The search seeks, among 9 crystals that contain aluminium, one with a band gap of 2.2 eV to within 0.2 eV, calculating each candidate in turn with PBE in GPAW. All structures are those obtained by prior relaxation with PBEsol. For each candidate the mean atomic mass is known beforehand:

| candidate | mean atomic mass (u) |
|---|---|
| Li2Al2P2IBr (P3m1) | 42 |
| TaAlO4 (C2/m) | 45 |
| AlGa7Sb2As6 (R3) | 76 |
| Al8Sb4As3P (R3m) | 60 |
| AlGa2As2P (C2) | 58 |
| AlPO4 (I-4) | 20 |
| ScAl2GaO6 (Cm) | 26 |
| Al4CoNi2Rh (Fmm2) | 48 |
| Al2GaB3N6 (Cm) | 20 |

Earlier results for crystals that contain aluminium show that those with a higher mean atomic mass mostly have a smaller band gap, which guides the choice of candidates.

1. AlPO4 is taken first and gives 6.0 eV.
2. Too high, so the search turns to a higher mean atomic mass, choosing Al4CoNi2Rh (48 u), which gives 0.0 eV.
3. The last two results, joined by a straight line, point to a mean atomic mass near 38 u. Among those left, Li2Al2P2IBr at 42 u is closest, and it gives 0.0 eV.
4. Too low, so the search turns to a lower mean atomic mass, choosing ScAl2GaO6 (26 u), which gives 3.8 eV.

No untried candidate has a mean atomic mass between 26 u and 42 u, the interval in which the sought crystal is expected to lie according to the results so far and the rule guiding the search. The search therefore closed with ScAl2GaO6 as the closest case, at 3.8 eV.